Using r2SCAN calculations in VASP, one crystal at a time, we look among 11 films that contain tin for an ionisation energy of 4.66 eV, within 0.06 eV.

We start from what earlier calculations have already established, namely the band gap of each candidate, given in the table that follows.

```
candidate,crystal structure,film,band gap (eV)
MgSnAs2(110),I-42d,8.6 Å,1.11
Sr2TiSnO6(100),I4/m,8.4 Å,2.92
GeSn(001),Pmma,"12.3 Å, H-capped",0.17
BeCdSn2P4(100),I-4,14.2 Å,0.17
PbSnS2(010),Amm2,4.1 Å,1.72
SiGeSn(11-20),P3m1,"4.2 Å, H-capped",2.16
Sn2Pb3Se4S(11-20),R3m,6.4 Å,0.64
TiSnS4(110),Imma,5.0 Å,1.19
Sn2Te5(010),C2/m,8.6 Å,0.82
BeAg2SnSe4(100),I-4,5.9 Å,0.20
Sr2HfSnO6(100),I4/m,8.5 Å,3.03
```

Among films that contain tin, earlier results show that a larger band gap mostly goes with a higher ionisation energy. This trend helps us decide which candidate to try next. First we calculate SiGeSn(11-20) and obtain an ionisation energy of 5.09 eV. We are above the target and therefore move to a smaller band gap. For PbSnS2(010), at 1.72 eV, we find 5.27 eV. This time the rule of thumb fails: PbSnS2(010) lies further from the target than before, so the band gap cannot be all that counts. The search continues. Since the result is too high, we choose Sn2Te5(010), whose band gap of 0.82 eV is smaller. The calculation gives 4.90 eV. A straight line through the last two results puts the target at a band gap of about 0.24 eV. Of the candidates left, BeAg2SnSe4(100) comes nearest with 0.20 eV, and it gives 5.50 eV. The result for BeAg2SnSe4(100) moved away from the target, against the rule of thumb, so the band gap is not all that counts. We continue the search. We are above the target and therefore move to a smaller band gap. For GeSn(001), at 0.17 eV, we find 4.69 eV. We have therefore found the crystal we were looking for, after five runs in total.